Search for the pressure at which SrTiAl2O6 (R32) reaches a set volume per atom

I want to find the pressure at which SrTiAl2O6 (R32) has a volume per atom of 9.72 Å³, within 0.02 Å³. For this, I run PBEsol calculations in VASP 6.6.1. The protocol allows runs at 0, 1.5, 3 and 6 GPa and at no other settings.

At 1.5 GPa, the first calculation yields 9.96 Å³. So far the value is too high. It is known that pressure lowers the volume per atom. I therefore choose 3 GPa as the next setting and obtain 9.87 Å³.

From a straight line through the last two results, I expect the target near 5.5 GPa. At 6 GPa, the nearest setting I can use, the result is 9.71 Å³. That meets the target of 9.72 Å³ within the tolerance, and the search ends after three runs.